This study searches among 13 crystals of space group P3 for one with a formation energy of −0.67 eV/atom, to within 0.08 eV/atom, calculating candidates one by one with r2SCAN in GPAW 26.7.0.

The following table lists the candidates together with their known mean atomic mass.

```
candidate      mean atomic mass (u)
ZnSiCl6                       38.27
Si3SnO8                       27.58
NiAuF6                        46.21
Ta3W3C2N                     125.82
Ba2SrSi6N2O12                 32.64
Ta2RuN3                       84.17
Ta2MoN3                       83.31
Ta2Nb3VN6                     64.63
Ta3Nb3C2N                     95.51
Ta3Nb3CN2                     95.73
Zn6Te4SeS                     84.48
Si2GeSnTe8                   105.69
KNaTeO3                       39.61
```

In earlier results for crystals of space group P3, candidates with a higher mean atomic mass have mostly had a higher formation energy. This is used here to narrow the choice.

1. The first candidate is KNaTeO3, and its formation energy comes out as −1.62 eV/atom.
2. Since the last result is too low, Ta2MoN3 is chosen next for its higher mean atomic mass of 83.31 u. The calculation gives −1.01 eV/atom.
3. Joining the last two results with a straight line points to a mean atomic mass of about 107.67 u. Among those still untried, Si2GeSnTe8 (105.69 u) is nearest, and its result is 0.20 eV/atom.
4. A straight line through the last two results puts the target at a mean atomic mass of about 89.60 u. Of the candidates left, Zn6Te4SeS (84.48 u) comes nearest, and it gave −0.66 eV/atom.

This crystal is therefore the one that was looked for, and the search ends here.